Determination of the pressure that gives AlCd3Ni3As (Pmm2) a specified lattice parameter b

The task is to determine the pressure at which the lattice parameter b of AlCd3Ni3As (Pmm2) reaches 8.26 Å, within 0.01 Å. This is addressed by calculations with PBE in CP2K 2026.2. Calculations are available only at the following settings: 0, 2.5, 5 and 7.5 GPa.

A first calculation at 0 GPa yields 8.50 Å.

With the result too high, the next setting is chosen on the side indicated by physics: pressure usually shortens the lattice parameters. The run at 2.5 GPa returns 8.40 Å.

The linear estimate based on the last two runs is approximately 6.0 GPa. The closest setting that can be used is 5 GPa, and it yields 8.32 Å.

Using a linear estimate from the last two runs, the target lies at about 6.9 GPa. The nearest available setting, 7.5 GPa, gives 8.25 Å.

This is within the tolerance of the target, and the search ends.

All runs discussed in the preceding text are summarized in the table below, in order of execution.

| pressure (GPa) | b (Å) |
|---|---|
| 0 | 8.50 |
| 2.5 | 8.40 |
| 5 | 8.32 |
| 7.5 | 8.25 |